This search concerned the thickness of a film with (11-20) faces needed for MgGeN2 (P3m1) to reach a surface energy of 1.384 J/m², within 0.010 J/m². The surface energy was calculated with PBEsol, using Quantum ESPRESSO 7.5. Runs were possible at 4.8, 6.4, 8 and 9.6 Å and at no intermediate or further settings.

The search began at 8 Å, which gave 1.213 J/m².

The value lay below the target, but one run did not indicate the direction of change. A second run at 9.6 Å gave 1.162 J/m².

That step moved away from the target, and a run on the other side, at 6.4 Å, gave 1.216 J/m².

The result had moved towards the target but fell short, and the next run, at 4.8 Å, gave 1.391 J/m².

That value was close enough to 1.384 J/m², and no further runs were made. In total the search took four runs.